Adjusting biaxial strain in the (111) plane to reach a set volume per atom for InPt3 (Cu3Au type)

At which biaxial strain in the (111) plane does the volume per atom of InPt3 (Cu3Au type) come to 15.764 Å³, within 0.030 Å³? This is determined by calculations with PBEsol in GPAW. The available settings are limited to -1.6, -0.8, 0, +0.8 and +1.6 %, and no runs are possible in between.

Run 1 at +1.6 %: 16.179 Å³. Status: the value is too high. It is known that stretching a crystal usually gives it more volume. Setting 0 % lies on the side this indicates, and its result is 15.908 Å³.

Fitting a straight line to the last two results puts the target near -0.85 %. A run at -0.8 %, the nearest available setting, yields 15.772 Å³. This is within tolerance of the target, and the search ends.